Among 11 crystals that contain molybdenum, the goal is a volume per atom of 20.9 Å³, within 0.1 Å³. Candidates are calculated individually with PBE+D3(BJ) using GPAW. As a guide, the mean atomic mass of all candidates is listed here.

```
candidate,mean atomic mass (u)
Nb3MoSeS7 (P3m1),56.5
Ti2NbMoS8 (P3m1),45.1
ReMoSe3S (P3m1),91.9
MoN (I4/mmm),55.0
W3MoTe2Se6 (Pmm2),114.7
Ta2NbMoSe8 (P3m1),98.5
TiMoSe2S2 (P-6m2),61.0
TaMo3Se8 (P-6m2),91.7
TiVWMoS8 (Pmm2),52.9
W3MoS8 (R3m),75.3
ZrNbMo4S12 (Cm),52.9
```

To choose the next candidate, it helps that for crystals that contain molybdenum a higher mean atomic mass has mostly gone with a larger volume per atom in earlier results.

Starting with TaMo3Se8, the calculated volume per atom is 20.1 Å³. Since the result is too low, I moved to a crystal with a higher mean atomic mass, namely Ta2NbMoSe8 (98.5 u), which gives 20.9 Å³. With this result the crystal counts as a match for 20.9 Å³, and no further candidates need to be checked.